# Finding the biaxial strain in the (0001) plane at which Mg4TeSeS2 (P3m1) reached a chosen minimum direct gap

The question was at which biaxial strain in the (0001) plane Mg4TeSeS2 (P3m1) would have a minimum direct gap of 1.353 eV, to within 0.020 eV. Calculations with PBEsol in GPAW were used to answer it. We were able to run the calculations at -2, -1, 0, +1 and +2 % and at no other settings.

I started at 0 %, which gave 1.387 eV.

The value was above the target. Since one run could not show the direction, a second run was made at -2 %, which gave 1.213 eV.

With the target between the results at -2 % and 0 %, the next setting was -1 %, between those two. The run gave 1.304 eV.

The results for -1 % and 0 %, two neighbouring settings, bracketed 1.353 eV, but neither was close enough. The search therefore ended without a match. 0 % was the closest, giving 1.387 eV, and a straight line between the two points crossed the target near -0.4 %.